CuAu (P4/mmm): matching a target Fermi velocity by varying the biaxial strain in the (001) plane

We searched for the biaxial strain in the (001) plane that gave CuAu (P4/mmm) a Fermi velocity of 11.88 ×10⁵ m/s, within 0.02 ×10⁵ m/s. The calculations used r2SCAN in the unnamed plane-wave code. We did not relax the structures here. That had been done earlier with PBEsol. We could run the calculations at 0, +0.5, +1 and +1.5 % and at no other settings.

A first run at 0 % came out at 11.76 ×10⁵ m/s.

The first run had used the setting at one end of the range. Its result was too low. Only settings on one side were left. The next was +0.5 %. It gave 11.87 ×10⁵ m/s. That met the tolerance. The search was over after two runs.